### Screening tellurium-doped crystals by substitution energy

Which of 16 tellurium-doped crystals has a substitution energy of 0.28 eV, within 0.06 eV? We calculate the substitution energy with rev-vdW-DF2 in VASP, one candidate after another.

The following table shows the distance to the site's neighbours of each candidate, taken from earlier calculations.

```
candidate  crystal structure                      defect  mean distance to neighbours (Å)
HfS2               CdI2 type  Te-doped, cell of 27 atoms                             2.86
Sn2SeS3                 P3m1  Te-doped, cell of 36 atoms                             2.90
SbSI                    Pnma  Te-doped, cell of 24 atoms                             3.02
TaWSeS3                 P3m1  Te-doped, cell of 36 atoms                             2.73
GeS                     Pnma  Te-doped, cell of 32 atoms                             2.75
TaWSe3S                 P3m1  Te-doped, cell of 24 atoms                             2.79
As5P                    Aem2  Te-doped, cell of 36 atoms                             2.74
SnS2               CdI2 type  Te-doped, cell of 27 atoms                             2.88
Hf2Se3S                   Pm  Te-doped, cell of 24 atoms                             2.88
W3MoSe8                P-6m2  Te-doped, cell of 36 atoms                             2.72
Pd2Se3S                 P2_1  Te-doped, cell of 24 atoms                             2.60
Ga3InSe4                P3m1  Te-doped, cell of 32 atoms                             2.66
BiSeI                   Pnma  Te-doped, cell of 24 atoms                             3.15
SnSe2              CdI2 type  Te-doped, cell of 27 atoms                             2.92
SbSeI                 P2_1/c  Te-doped, cell of 36 atoms                             2.99
InBr                    Cmcm  Te-doped, cell of 24 atoms                             3.13
```

Earlier results for tellurium-doped crystals show that those with a larger distance to the site's neighbours mostly have a higher substitution energy. This guides the choice of candidates.

For the first candidate, Te-doped Sn2SeS3, the calculation yields 0.82 eV. The result is too high. A smaller distance to the site's neighbours points to Te-doped GeS, with 2.75 Å, and the calculation gives 0.97 eV. For Te-doped GeS, the result departs from the target despite the rule of thumb. The distance to the site's neighbours alone does not determine the outcome. To bring the result down, we take a crystal with a smaller distance to the site's neighbours, namely Te-doped Pd2Se3S at 2.60 Å. Its result is 0.26 eV. The value lies within the tolerance, so this is the crystal in question and no further candidates need checking.